A crystal with the wanted Debye temperature among crystals that contain aluminium

Goal: find which of 11 crystals that contain aluminium has a Debye temperature of 298 K, within 8 K. We calculate the Debye temperature one candidate at a time with PBE+D3(BJ) in CP2K 2026.2. The table lists the volume per atom of every candidate, taken from earlier calculations.

\begin{tabular}{lr}
\hline
candidate & volume per atom (Å³) \\
\hline
AlInP2 (R3m) & 22.88 \\
AlGaIn2Sb4 (I-4) & 32.04 \\
BaAlGe (P-6m2) & 28.23 \\
AlInBi2 (P3m1) & 35.23 \\
AlAs (wurtzite) & 22.76 \\
K2AlInTe4 (I-42m) & 32.36 \\
AlInSbAs (Pmm2) & 28.78 \\
AlInAs2 (P-4m2) & 25.58 \\
AlGaInP3 (Imm2) & 21.99 \\
AlBSbN (R3m) & 14.49 \\
AlIn2As3 (P3m1) & 26.65 \\
\hline
\end{tabular}

Earlier results for crystals that contain aluminium show that those with a larger volume per atom mostly have a lower Debye temperature. This guides the choice of candidates.

K2AlInTe4 goes first, with a Debye temperature of 182 K.

Too low. We pick AlInAs2 with a smaller volume per atom of 25.58 Å³ and obtain 295 K.

This crystal fits 298 K, so the search closes after two runs.